## Mean nearest-neighbour distance of InN (zinc blende) as a function of share of N replaced by As, and where it meets the target

Using r2SCAN in VASP 6.6.1, I looked for the share of N replaced by As that brings the mean nearest-neighbour distance of InN (zinc blende) to 2.347 Å, to within 0.020 Å. Keep in mind that we can run it at 0, 25, 50, 75 and 100 %, and at no other setting.

I started at 25 %, which gave 2.260 Å. That is too low, and from one run alone it isn't clear which way to go, so the second run was at 50 %. It gave 2.334 Å. This result is close enough to 2.347 Å, so no further runs are needed. The search took two runs in total.